## Protocol: selecting one of the crystals of space group C2/m by its minimum direct gap

The question is which of 15 crystals of space group C2/m has a minimum direct gap of 1.256 eV, within 0.100 eV. I calculate the minimum direct gap for one candidate at a time with LDA in SIESTA 5.4.2.

From earlier calculations I already have the mean nearest-neighbour distance for every candidate:

```
candidate   mean nearest-neighbour distance (Å)
AlGa2Ag3O6                                 1.96
NbInO4                                     1.94
Sn2OF5                                     2.02
YAl2InN4                                   2.11
Sc5InN6                                    2.20
Ga2O3                                      1.86
ZrO2                                       1.99
NbGaO4                                     1.88
NbAlO4                                     1.85
Sc4InN5                                    2.19
Li5SbO5                                    1.96
Hf2In2O7                                   1.98
Mg5ZnO6                                    2.09
PtSnS4                                     2.42
GaSbS3                                     2.40
```

I guide the choice by a trend seen in earlier results for crystals of space group C2/m: those with a larger mean nearest-neighbour distance mostly have a smaller minimum direct gap.

I start with Sc5InN6. Its minimum direct gap comes out as 0.345 eV.

The value is below the target. I move to Mg5ZnO6, whose mean nearest-neighbour distance is smaller (2.09 Å), and obtain 4.069 eV.

The linear estimate points to a mean nearest-neighbour distance of about 2.17 Å. I take Sc4InN5, whose mean nearest-neighbour distance of 2.19 Å is nearest among the remaining ones, and get 1.300 eV.

This is the crystal sought. The search is complete.